At which biaxial strain in the (001) plane does the mean nearest-neighbour distance of P3N5 (Imm2) equal 1.6738 Å, within 0.0004 Å? PET-OMat-S calculations in UPET are used to answer this. Runs are available at -2.4, -1.2, 0, +1.2 and +2.4 % and at no intermediate or further settings.

At +2.4 %, the first calculation gives 1.6802 Å.
It is known that stretching a crystal usually moves its atoms apart. With the current value too high, this points to +1.2 % as the next setting. The run gave 1.6778 Å.
From the last two runs, a linear estimate gives roughly -0.8 %. The next run is therefore at -1.2 %, the nearest possible setting, and gives 1.6738 Å.
The result is within the tolerance, which ends the search. In total, three runs were needed.